Biaxial strain in the (11-20) plane as a control parameter for the static permittivity of LiO (P6_3/mmc)

The question addressed here is the biaxial strain in the (11-20) plane needed for the static permittivity of LiO (P6_3/mmc) to reach 9.18 within 0.10. It is answered by PBEsol calculations run in VASP. Calculations are available only at -1, 0, +1 and +2 %.

A first calculation at +2 % yields 10.04. A value that is too high at the extreme setting of the range leaves only one direction open. The search continued with +1 % and obtained 9.47. The last step went in the right direction but not far enough, so the next run is made further on, at 0 %. It gives 8.99. The search ends without a suitable setting. The target 9.18 lies between the results for the neighbouring settings 0 % and +1 %, but neither falls within the tolerance. The closest is 0 %, with 8.99, and a straight line between the two results reaches the target at about +0.4 %.